Search over pressure for GaAs (wurtzite). Goal: lattice parameter a = 3.9843 Å within 0.0050 Å. Runs: PBE, GPAW. Runs are available only at 0, 1.5, 3, 4.5 and 6 GPa.

The first calculation, at 0 GPa, gives 4.0663 Å.

3 GPa was chosen next because pressure usually shortens the lattice parameters and the value so far is too high. It gives 4.0072 Å.

A line through the last two results gives about 4.2 GPa. Nearest setting is 4.5 GPa, result 3.9817 Å.

This is within the tolerance around the target of 3.9843 Å, so the search ends here after three runs.